At which strain along [100] under uniaxial stress does the volume per atom of Ba2ZrTiO6 (P4/mmm) reach 13.649 Å³, within 0.010 Å³? Calculations with r2SCAN in the unnamed plane-wave code are used to answer this question. Calculations are available only at the following settings: -2, -1, 0, +1 and +2 %.

A first calculation at +2 % yields 13.930 Å³.
It is well established that stretching a crystal usually gives it more volume. As the current result was too high, the setting +1 % was the sensible next choice, and it returned 13.855 Å³.
A straight line through the last two runs reaches the target at about −1.7 %. The nearest available setting is −2 %, which gives 13.642 Å³.
With this result inside the tolerance, the search is complete after three runs.

The table below lists every run described above, in the order in which the runs were carried out.

```
strain (%)  volume per atom (Å³)
2                         13.930
1                         13.855
−2                        13.642
```